At which share of Sb replaced by As does the volume per atom of GaSb (zinc blende) come to 23.66 Å³, within 0.30 Å³? I tried to answer this with MACE-MPA-0 calculations in MACE. Only the following settings could be computed: 0, 25, 50, 75 and 100 %.

My first run, at 50 %, gives 26.72 Å³. Since the value is too high and one run cannot show the direction, I added a run at 75 %. It gives 25.15 Å³.

By a straight line through the last two points, the target should lie around 99 %. At 100 %, the nearest setting, the result is 23.63 Å³. Since this is within the tolerance, there was no need for another run.